A mean nearest-neighbour distance of 3.008 Å, within 0.002 Å, was sought for Hg2Sb2Te5 (P-3m1) by varying the biaxial strain in the (0001) plane. All runs were performed with PBE+D3(BJ) in VASP 6.6.1. Results can be obtained at -2, -1, 0, +1 and +2 %, and at no other settings.

At +2 %, the first calculation yielded 3.041 Å. Because stretching a crystal usually moves its atoms apart, a value that is too high indicates on which side the next setting should lie. Accordingly, +1 % was tried, with a result of 3.031 Å. By a linear estimate, the target is reached at about -1.3 %. The run at the nearest setting, -1 %, yielded 3.015 Å. A straight line through the last two runs reaches the target at about -1.9 %. The nearest available setting, -2 %, gave 3.008 Å. As this falls within the tolerance, no further settings were examined.